Which of 12 films with (010) faces had an ionisation energy of 7.47 eV, to within 0.10 eV, was determined by calculating one candidate at a time with PBEsol in CP2K. The crystal structures had been relaxed beforehand with PBE.

Earlier calculations had already given the band gap of every candidate. These values were as follows.

```
candidate        crystal structure    film  band gap (eV)
HfPbS3(010)                   Pnma   5.7 Å           1.66
HfTi2Si3C6(010)                 Cm  14.5 Å           0.48
Zr3HfO8(010)                  Immm   6.9 Å           3.76
SnSiO4(010)                   Cmmm   6.5 Å           1.55
ZrTiN2O(010)                    Cc  10.8 Å           1.51
MgSn2O3(010)                P2_1/m   8.0 Å           1.40
TaTlS3(010)                   Pnma   7.1 Å           2.02
Ta2O5(010)                    Cmmm  13.1 Å           0.88
Cd5Te4Se(010)                  R3m   4.6 Å           1.98
Si4GeC3(010)                    Cm   6.4 Å           0.64
AlInO3(010)                     Cc  12.3 Å           1.98
Sc2GeTe3Se(010)               Imm2   5.9 Å           0.45
```

The choice of candidates followed earlier results for films with (010) faces, in which a larger band gap mostly came with a higher ionisation energy. Calculation began with MgSn2O3(010), whose ionisation energy came out at 4.62 eV. The value lay below the target. Zr3HfO8(010), with a larger band gap of 3.76 eV, was calculated next and gave 7.41 eV. Zr3HfO8(010) met the target with 7.41 eV, after two runs.